Among 10 crystals of the CsCl type, I wanted to find one with a lattice parameter a of 3.337 Å, allowing 0.020 Å. Rather than calculating all of them, I computed the lattice parameter a with revPBE in VASP for one candidate after another.

The table below gives the mean atomic mass of every candidate, which was known before the search began.

\begin{tabular}{lr}
\hline
candidate & mean atomic mass (u) \\
\hline
TiAl & 37 \\
PbTe & 167 \\
HoSe & 122 \\
PbSe & 143 \\
PbS & 120 \\
TiNi & 53 \\
ScAl & 36 \\
InPd & 111 \\
NaCl & 29 \\
YHg & 145 \\
\hline
\end{tabular}

Earlier results for crystals of the CsCl type show that those with a higher mean atomic mass mostly have a larger lattice parameter a. I use this to guide the choice of the next candidate.

The first candidate is YHg, with a lattice parameter a of 3.756 Å.

This is too high, so I turned to a crystal with a lower mean atomic mass: TiNi, whose mean atomic mass is 53 u. It gives 3.025 Å.

Since the value falls short of the target, the next candidate should have a higher mean atomic mass. I chose InPd (111 u) and obtained 3.328 Å.

The search is over: this is the crystal that meets the target of 3.337 Å.